**Tuning the Fermi velocity of HfN (rock salt) by biaxial strain in the (001) plane**

Calculations with WC, done in FLEUR, are used to find the biaxial strain in the (001) plane at which the Fermi velocity of HfN (rock salt) comes to 11.09 ×10⁵ m/s, within a tolerance of 0.03 ×10⁵ m/s. All geometries had been relaxed with PBEsol prior to the calculations reported here. For reference, the available settings are -2.4, -1.2, 0, +1.2 and +2.4 %, and no others.

We begin at +1.2 %, which gives 10.86 ×10⁵ m/s. With the value too low and only one point so far, we add a run at +2.4 %, which gives 10.65 ×10⁵ m/s. A straight line through the last two runs reaches the target at about -0.1 %. The nearest available setting is 0 %, which gives 11.09 ×10⁵ m/s. This falls within the tolerance, so the search is complete.